The task: find the biaxial strain in the (0001) plane that gives BN (P6_3/mmc) a band gap of 3.44 eV, within 0.01 eV. We calculate with non-SCC DFTB+LJ in DFTB+ 25.1. Before these calculations we relax all structures with rev-vdW-DF2. The runs exist for -2, -1, 0, +1 and +2 %, and for no other settings.

We start at 0 %. The result is 3.40 eV. The result lies too low. A single run cannot show the trend. We test −1 % and get 3.42 eV. We draw a straight line through the last two results. It hits the target near −2.0 %. We run at −2 %, the closest setting, and get 3.45 eV. The result is within the tolerance, so no further run is needed.

Each run from the steps above has one row in the table. The rows follow the order of the runs.

| strain (%) | band gap (eV) |
|---|---|
| 0 | 3.40 |
| −1 | 3.42 |
| −2 | 3.45 |